### Finding the pressure that gives AuPd2 (Cmcm) a chosen lattice parameter c

The target is a lattice parameter c of 3.9258 Å for AuPd2 (Cmcm), within 0.0020 Å, and the variable to adjust is the pressure. Each run was a calculation with PBEsol in VASP 6.6.1. Only a fixed set of settings was available for the calculations, namely 0, 2, 4 and 8 GPa, so the answer has to be one of these.

The first run, at 0 GPa, gives 3.9395 Å. It is known that pressure usually shortens the lattice parameters. As the result up to this point was too high, this pointed towards 4 GPa, which gave 3.9153 Å.

A linear estimate from the last two runs puts the target at roughly 2.3 GPa, so the next run was at 2 GPa, the closest setting available. It gives 3.9271 Å. As this falls within the tolerance, no further runs were needed.